Volume per atom of crystals of space group P-43m: locating a target value

Problem: which of 10 crystals of space group P-43m has a volume per atom of 27.380 Å³, within 0.500 Å³? The volume per atom is calculated with r2SCAN in VASP 6.6.1, one candidate at a time. The mean atomic mass is already known for each candidate and is listed below.

```
candidate    mean atomic mass (u)
Li8AlGa3Rh4                    44
Sc3AlN4                        27
Ge3Sn4C                        88
Mg3Cu3P4                       39
Zn4Te3Se                       90
Mg3Cu3Sb4                      75
Mg3Cu3As4                      56
Cu4ICl3                        61
Be4Se3S                        38
Mg3Cu3Bi4                     110
```

Among crystals of space group P-43m, a higher mean atomic mass has mostly gone with a larger volume per atom in earlier results. The search uses this as a guide. Mg3Cu3As4 is calculated first and gives 19.728 Å³. Since the value is below the target, we move to a higher mean atomic mass and take Zn4Te3Se, whose mean atomic mass is 90 u. The result is 27.057 Å³. This is the crystal that was looked for. The search took two runs.